# AlP (zinc blende): shear strain between [110] and [001] needed for a given minimum direct gap

The shear strain between [110] and [001] is sought at which the minimum direct gap of AlP (zinc blende) comes to 3.150 eV, to within 0.020 eV. Runs use PBEsol+D3(BJ) with VASP. The answer is limited to the computed settings, which are 0, +1.2, +2.4 and +3.6 %.

Starting at 0 %, the run gives 3.351 eV. Because the first run, at the end of the range, gave too high a value, all remaining candidates lie on one side. The next is +1.2 %, with a result of 3.287 eV. A linear estimate through the last two points gives about +3.8 %, so the next run is at +3.6 %. It yields 3.101 eV. The results at +1.2 % and +3.6 % enclose the target, so the search continues at +2.4 %, with 3.203 eV. The search ends without a setting that satisfies the tolerance. The results for the neighbours +2.4 % and +3.6 % lie on either side of 3.150 eV. The better of the two is +3.6 %, at 3.101 eV. Linear interpolation between them suggests a setting of about +3.0 %.